Finding the right mean nearest-neighbour distance among crystals that contain tungsten

To find which of 9 crystals that contain tungsten reached a mean nearest-neighbour distance of 2.57 Å, within 0.03 Å, candidates were calculated singly with r2SCAN in the unnamed code. The known mean atomic mass of the candidates is shown in the following table.

| candidate | structure | mean atomic mass (u) |
|---|---|---|
| WMoN | Imma | 97.93 |
| RuWO4 | P-42_1m | 58.15 |
| MgMnW2O8 | P-1 | 47.91 |
| Hf2CrWN2 | P4mm | 103.47 |
| NbAlRhW | P4mm | 101.66 |
| CrW3C2N2 | Fmm2 | 81.94 |
| W3Si4 | I4/mmm | 94.84 |
| WMo3 | Immm | 117.92 |
| TaWSi2 | P-6m2 | 105.24 |

The choice of candidates drew on a pattern seen earlier in crystals that contain tungsten: where the mean atomic mass was higher, the mean nearest-neighbour distance was mostly larger as well.

The search began with MgMnW2O8, which gave 1.88 Å.

With the result too low, the next pick was WMoN, whose mean atomic mass was higher at 97.93 u. It gave 2.12 Å.

Since the value was below the target, WMo3 was tried next, with a higher mean atomic mass of 117.92 u. The result was 2.73 Å.

Fitting a straight line to the two latest results gave a mean atomic mass of about 112.68 u. The nearest remaining candidate, TaWSi2 with 105.24 u, yielded 2.55 Å.

With that result, the search had found its crystal after four runs.